### The thickness of a film with (110) faces required for a prescribed ionisation energy in AlSb (zinc blende)

Using VASP 6.6.1 at the HSEsol level, I search for the thickness of a film with (110) faces that brings the ionisation energy of AlSb (zinc blende) to 5.640 eV, with a tolerance of 0.020 eV. Before these calculations, I relaxed the crystal structures with a different method, PBEsol. I could only run calculations at 4.4, 8.7, 13.1 and 17.5 Å, so the answer is restricted to these settings.

A first calculation at 8.7 Å results in 5.357 eV.

Since the result is too low and one run does not indicate the direction, I add a run at 4.4 Å, which gives 5.651 eV.

This matches the target of 5.640 eV within the tolerance, so I stopped the search after two runs.